# Biaxial strain in the (100) plane and the minimum direct gap of P2Se5 (Fdd2)

Calculations with PBEsol in VASP show at which biaxial strain in the (100) plane the minimum direct gap of P2Se5 (Fdd2) comes to 0.497 eV, within 0.001 eV. Only the settings -2.4, -1.2, 0, +1.2 and +2.4 % are available for runs.

The first run, at 0 %, gives 0.523 eV. This value is too high. With only one run, the direction is open. A second run at −2.4 % gives 0.497 eV. This matches the target within the tolerance, so the search ends after two runs.